# Screening films that contain scandium for a target minimum direct gap

In this protocol the minimum direct gap of 10 films that contain scandium is calculated one crystal after the other with HSE06 in the unnamed plane-wave code until one of them reaches 1.428 eV within 0.100 eV.

The following table lists the mean nearest-neighbour distance of each candidate, as known from earlier calculations.

| candidate | crystal structure | film | mean nearest-neighbour distance (Å) |
|---|---|---|---|
| CuScO2(11-20) | R-3m | 6.4 Å | 1.869 |
| Sr2ScBiO6(11-20) | R-3 | 11.6 Å | 2.111 |
| Sc2TeS2(010) | Immm | 12.6 Å | 2.584 |
| ScInSe2(11-20) | R3m | 7.6 Å | 2.638 |
| ScZrTaO6(100) | P4_2nm | 7.2 Å | 1.951 |
| ScVO4(101) | I4_1/a | 8.8 Å | 1.760 |
| ScTaO4(110) | P2/c | 3.7 Å | 1.937 |
| ScInS2(11-20) | P6_3/mmc | 5.5 Å | 2.577 |
| Sc6TeO12(10-11) | R-3 | 11.8 Å | 1.952 |
| ScHfTaO6(100) | P4_2nm | 7.2 Å | 1.949 |

Since earlier results for films that contain scandium show a smaller minimum direct gap mostly accompanying a larger mean nearest-neighbour distance, this relation serves as a guide in the search.

1. The first candidate is Sc6TeO12(10-11), for which the minimum direct gap comes out as 4.765 eV.
2. The result is above the target, so we continue with ScInSe2(11-20), a candidate with a larger mean nearest-neighbour distance (2.638 Å), and obtain 1.487 eV.

This crystal thus meets the target within the tolerance, which concludes the search after two runs.